This entry seeks a crystal with a density of states near the Fermi level of 0.671 states/eV per atom, within 0.020 states/eV per atom, among 12 crystals of space group Fd-3m. Each candidate is calculated in turn with LDA, using GPAW 26.7.0.

The candidates and their known mean atomic masses are listed here.

```
candidate  mean atomic mass (u)
ZnCu                         64
NbW                         138
LiZn                         36
VW                          117
AlAg                         67
InAg                        111
Nb                           93
ZnAg                         87
LiCd                         60
LiAl                         17
TaW                         182
CdAg                        110
```

Within crystals of space group Fd-3m, earlier work shows that a higher density of states near the Fermi level is mostly found together with a higher mean atomic mass, and candidates are chosen accordingly.

1. For LiAl, the first candidate, the density of states near the Fermi level comes out at 0.172 states/eV per atom.
2. With the result below the target, CdAg follows, having a mean atomic mass of 110 u, which is higher. Its result is 0.242 states/eV per atom.
3. The result falls short of the target. The next candidate is therefore TaW, whose mean atomic mass is higher at 182 u, and it yields 0.661 states/eV per atom.

The result falls within the tolerance of the target, so this is the crystal being sought.